The question is at which biaxial strain in the (0001) plane the in-plane stress of MgGeN2 (R-3m) reaches 9.3 GPa, within 1.0 GPa. Calculations with MACE-MPA-0+D3(BJ) in MACE 0.3.16 answer it. Only the settings -2, -1, +1 and +2 % are available for runs.

Run one is at −2 %. It gives −12.2 GPa.

The value so far is too low. It is known that more stretching needs more tensile stress. The next setting is chosen on the side this points to. That setting is −1 %. It gives −5.7 GPa.

A straight line through the last two runs reaches the target at about +1.3 %. The nearest available setting is +1 %. It gives 5.1 GPa.

A straight line through the two latest points reaches the target at roughly +1.8 %. The setting +2 % comes closest. The run there gives 9.7 GPa.

This value counts as a match for the target of 9.3 GPa. The search ends here.